Which of the crystals that contain phosphorus has the wanted band gap

Which of these 8 crystals that contain phosphorus reaches a band gap of 0.92 eV, to within 0.05 eV? Candidates were calculated one by one, revPBE+D3(BJ) in SIESTA. Earlier calculations give the following mean nearest-neighbour distances for the candidates:

```
candidate,mean nearest-neighbour distance (Å)
Ga3SbP2 (P3m1),2.41
In3SbAsP (Imm2),2.65
Li2PNO2 (Cmc2_1),1.70
In4Sb3P (P-43m),2.69
Al2AsP (P-4m2),2.38
In3SbP2 (P3m1),2.60
Al3AsP2 (P3m1),2.36
Ga3SbAsP (Imm2),2.47
```

For crystals that contain phosphorus, previous results show a trend: larger mean nearest-neighbour distance, mostly smaller band gap. The choice of candidates follows it.

Starting with Ga3SbP2, the band gap comes out as 0.00 eV. Below target, so the next candidate has a smaller mean nearest-neighbour distance: Al3AsP2 at 2.36 Å. It gives 1.29 eV. The result is too high. Al2AsP, whose mean nearest-neighbour distance is 2.38 Å and so larger, gives 1.20 eV. Nothing found. Going by the data collected and the rule the search follows, the window for mean nearest-neighbour distance is 2.38 Å to 2.41 Å, and no remaining candidate sits inside it. The nearest value came from Al2AsP: 1.20 eV.